Selecting from crystals that contain silicon by minimum direct gap

This brief records a search among 9 crystals that contain silicon for a minimum direct gap of 3.37 eV (tolerance 0.30 eV). Each candidate is calculated in turn with VASP 6.6.1 at the G0W0@PBE level. All calculations start from geometries previously relaxed with r2SCAN. For all candidates, the mean atomic mass is available in advance, as follows.

| candidate | structure | mean atomic mass (u) |
|---|---|---|
| Si5Sn | P3m1 | 43.2 |
| YScSi2O7 | C2 | 27.5 |
| Rb2SiF6 | Fm-3m | 34.8 |
| HfSi3O8 | P2/m | 32.6 |
| Si2Sn | Imm2 | 58.3 |
| MgSiAs2O8 | Amm2 | 27.5 |
| ZnCdSi2O6 | R3 | 33.0 |
| HfTi2SiO8 | Pm | 35.9 |
| SiSn3O8 | P2/m | 42.7 |

In earlier results for crystals that contain silicon, the mean atomic mass and the minimum direct gap mostly move in opposite directions, so that a higher mean atomic mass tends to accompany a smaller minimum direct gap. This informs the choice of candidate. For the first candidate, Rb2SiF6, the minimum direct gap comes out as 11.48 eV. Since the value exceeds the target, the next candidate has a higher mean atomic mass. This is Si2Sn (58.3 u), which yields 1.12 eV. The result is too low, so a crystal with a lower mean atomic mass is taken next: Si5Sn, with a mean atomic mass of 43.2 u. It gives 0.98 eV. The value for Si5Sn runs counter to the rule of thumb, moving away from the target. Mean atomic mass is therefore not the sole guide, and further candidates are considered. Being too low, the last result points to a lower mean atomic mass. HfTi2SiO8, with 35.9 u, is calculated next and gives 3.52 eV. Since the value is sufficiently close to the target of 3.37 eV, this is the crystal that was being looked for. The search required four runs.